### Reaching a set electron affinity in SiC (wurtzite) by adjusting the thickness of a hydrogen-capped film with (10-10) faces

This section searches for the thickness of a hydrogen-capped film with (10-10) faces at which SiC (wurtzite) has an electron affinity of 1.315 eV, within 0.040 eV. The runs use HSEsol in VASP. For the crystal structures, a prior relaxation with PBE was used. Results are available for 5.4, 8, 10.7 and 13.4 Å, and nowhere in between.

Starting at 8 Å gives a value of 1.730 eV. Too high so far. A single point cannot tell which way the value moves, so another run is made at 5.4 Å, giving 1.337 eV. That result is close enough to 1.315 eV, and the search stops after two runs.